### Finding the share of Ge replaced by Si for a set lattice parameter c in Ni2PdPtGe4 (Pm)

The search varies the share of Ge replaced by Si until the lattice parameter c of Ni2PdPtGe4 (Pm) matches 5.84 Å within 0.01 Å, using PBEsol in SIESTA 5.4.2. Only the settings 0, 25, 50, 75 and 100 % are available for this search.

The initial setting is 50 %, and the result is 5.92 Å. That exceeds the target. To learn which way to go, a second run at 25 % follows and returns 5.93 Å. The value moved away from the target. A run on the other side, at 75 %, gives 5.87 Å. The step went the right way and stopped short, so the run at 100 %, further along, follows and gives 5.84 Å. This result is close enough to 5.84 Å, and the search ends after four runs.

The table below lists every run described above, in the order of execution.

```json
[
  {"share replaced (%)": 50, "c (Å)": 5.92},
  {"share replaced (%)": 25, "c (Å)": 5.93},
  {"share replaced (%)": 75, "c (Å)": 5.87},
  {"share replaced (%)": 100, "c (Å)": 5.84}
]
```